Aim: find the biaxial strain in the (111) plane at which SiPbO3 (cubic perovskite) has a density of 9.18 g/cm³, within 0.02 g/cm³. Calculations with PBE in Quantum ESPRESSO. The calculations can be done at -1.6, -0.8, 0, +0.8 and +1.6 % and at no other settings.

At 0 % the first run gives 8.95 g/cm³. So far the value is too low. The next run uses −1.6 %, chosen because stretching a crystal usually lowers its density. It gives 9.19 g/cm³. That meets the target 9.18 g/cm³ within tolerance. Search stopped after two runs.